The question here is at which biaxial strain in the (001) plane the mean nearest-neighbour distance of Ba2SrTi3O9 (Cmmm) reaches 2.121 Å, within 0.001 Å. I answered it with PBEsol calculations in Quantum ESPRESSO. Only a fixed set of settings could be run, namely -0.5, 0, +0.5 and +1 %.

At 0 %, the first calculation yielded 2.128 Å.

The last result was too high, and because stretching a crystal usually moves its atoms apart, the following run used -0.5 %. It returned 2.121 Å.

Since this value lies within the tolerance, no further runs were needed, and the search took two runs in total.